## Finding the biaxial strain in the (100) plane that gives HfSiCO6 (P1) a set mean nearest-neighbour distance

The task: find the biaxial strain in the (100) plane that gives HfSiCO6 (P1) a mean nearest-neighbour distance of 1.519 Å, within 0.001 Å. We calculate with PBEsol in Quantum ESPRESSO 7.5. We can run the calculation only at 0, +1, +2 and +3 %.

We start at +1 %. The result is 1.523 Å.
Physics points the way here: stretching a crystal usually moves its atoms apart. With the value too high, we pick 0 %. The result is 1.519 Å.
We are within the tolerance now, and the search stops after two runs.